Which of the crystals that contain vanadium has the band gap we want

Take 13 crystals that contain vanadium. We're looking for a band gap of 2.6 eV, to within 0.1 eV. We compute one candidate at a time, with GLLB-SC in GPAW. One thing to know: the crystal structures came from an earlier relaxation with PBEsol. First, the mean atomic mass. We already have it for all of them:

```
candidate  structure  mean atomic mass (u)
TaVO5           I4mm                    45
V2ZnO6          C2/m                    29
K2TaVO6         Amm2                    41
VGaS4           Cmcm                    41
TaNb2VO10         Pm                    41
MgV2O6          C2/m                    25
Na2NbVO6       Fm-3m                    29
V2O5            Pmmn                    26
Li2VBiO6          R3                    37
V2CdO6          C2/m                    34
CaV2O6          C2/m                    26
VPO5            C2/m                    23
K2VAgSe4        Fddd                    69
```

Earlier results for crystals that contain vanadium show a pattern. Those with a higher mean atomic mass mostly have a smaller band gap. We use that to pick the next candidate.

Start with V2O5. It comes out at 3.2 eV.

Above target. Next is V2CdO6, whose mean atomic mass is higher, at 34 u. We get 3.5 eV.

That's the wrong way for V2CdO6, even though the rule of thumb said otherwise. So the mean atomic mass isn't everything. The search goes on. With the value too high, a higher mean atomic mass is sought, and TaVO5 (45 u) is selected. It returns 1.3 eV.

Draw a straight line through the last two results. Target at a mean atomic mass of about 38 u. So we take Li2VBiO6, whose mean atomic mass is 37 u. That gives 2.6 eV.

Good. This is the crystal we wanted.